## Change in volume per atom of ZrHf2SiO8 (Cm) as a function of pressure

Runs with PBE in SIESTA are used to find the pressure at which ZrHf2SiO8 (Cm) reaches a change in volume per atom of −8.416 %. A deviation of up to 0.400 % is accepted. Runs are possible only at 2.5, 5, 7.5 and 10 GPa.

The search begins with a run at 10 GPa, which gives −10.672 %. The first run sat at the edge of the available settings. Its value came out too low. All remaining candidates lie on one side, and 5 GPa is next. It yields −6.275 %.

By a linear estimate, the target lies at about 7.4 GPa. The next run is at 7.5 GPa, the nearest available setting. It yields −8.634 %. This is within the tolerance of the target, −8.416 %. The search ends here, after three runs.